# Pressure as a handle on the mean nearest-neighbour distance of Fe2CoO4 (spinel)

Here's a search for the pressure at which Fe2CoO4 (spinel) has a mean nearest-neighbour distance of 2.013 Å (tolerance 0.001 Å). All runs are PET-OMat-S, done in UPET. Keep in mind that runs are only possible at 0, 1.5, 3 and 6 GPa, so the answer has to be one of those settings.

The first setting tried is 3 GPa, which gives 2.007 Å.

The current value is too low, and pressure usually brings the atoms closer together. That makes 1.5 GPa the sensible next step. It gave 2.014 Å.

That's within the tolerance, so the search is done.

Between the calculated settings, interpolation puts exactly 2.013 Å at around 1.71 GPa.